Searching crystals that contain bismuth for a target minimum direct gap

Among 10 crystals that contain bismuth, the question is which has a minimum direct gap of 0.7 eV, within 0.1 eV. To answer it, candidates are calculated in turn with r2SCAN in GPAW. The crystal structures were relaxed beforehand with rev-vdW-DF2, a different method from the one used for the values here.

The table below lists each candidate with its mean atomic mass, which is known in advance.

```
candidate    structure  mean atomic mass (u)
GeBiSb3Se7        P3m1                   100
GeBi2Sb2Te7      P-3m1                   136
Ge2BiSbSe5        P3m1                    97
GeBi2Sb2Se7       P3m1                   107
GeBiSb3S7         P3m1                    73
GeBi2Sb2S7        P3m1                    80
MnBiS3            C2/m                    72
Ge2BiSbTe5        P3m1                   124
GeBiSb3Te7        P3m1                   128
Ge2BiSbS5         P3m1                    71
```

To choose among the candidates, we use what earlier results for crystals that contain bismuth show: a higher mean atomic mass mostly comes with a smaller minimum direct gap. For GeBiSb3Te7, the first candidate, the calculated minimum direct gap is 0.2 eV. The value is too low. A lower mean atomic mass should help, so GeBi2Sb2S7 (80 u) is next. Its result is 0.6 eV. This is close enough to 0.7 eV, so this crystal is the answer to the search.